Goal: a volume per atom of 10.087 Å³ for HfAl2SnO6 (P4/mmm), within 0.020 Å³, set by pressure. All runs are PBE calculations in Quantum ESPRESSO. Only the following settings are available for runs: 0, 2, 4 and 6 GPa.

The first run, at 0 GPa, gives 10.335 Å³. The current value is too high, and pressure lowers the volume per atom. The search therefore moves to 2 GPa. The result there is 10.231 Å³. A linear estimate from the last two runs puts the target at about 4.8 GPa. The run at 4 GPa, the closest setting, gives 10.133 Å³. The step moved toward the target but fell short, so 6 GPa is next: 10.039 Å³. Look at 4 GPa and 6 GPa. No other setting lies between them. The target of 10.087 Å³ falls between their results. But both results miss the tolerance. So the search ends with 4 GPa as the closest, at 10.133 Å³. Drawing a straight line between the two results gives about 5.0 GPa.